# Screening crystals of space group P2_1 that contain selenium for a wanted longitudinal speed of sound

Out of 9 crystals of space group P2_1 that contain selenium, we want the one with a longitudinal speed of sound of 1.85 km/s within 0.10 km/s. The longitudinal speed of sound comes from PET-OMat-S calculations in UPET, done candidate by candidate.

The table below lists the volume per atom of each candidate, taken from earlier calculations.

| candidate | volume per atom (Å³) |
|---|---|
| RbBiP2Se6 | 30.685 |
| LiAgSe | 19.228 |
| AgBiP2Se6 | 29.476 |
| Ru2TeSe3 | 19.134 |
| CsBiP2Se6 | 32.169 |
| Co2SbAsSe2 | 17.172 |
| WSeO6 | 13.591 |
| AlInAg2Se4 | 27.519 |
| NaBiP2Se6 | 26.917 |

A useful guide for crystals of space group P2_1 that contain selenium: in earlier results, a larger volume per atom mostly came with a lower longitudinal speed of sound. We choose candidates with this in mind.

The first candidate is Co2SbAsSe2. Its longitudinal speed of sound comes out as 5.31 km/s. Above target, so we go to RbBiP2Se6, whose volume per atom is larger at 30.685 Å³. Result: 2.09 km/s. A straight line through the last two results puts the target at a volume per atom of about 31.692 Å³. Of the candidates left, CsBiP2Se6 comes nearest (32.169 Å³), and it gives 1.86 km/s. The result lies within the tolerance, so this crystal is the one we wanted.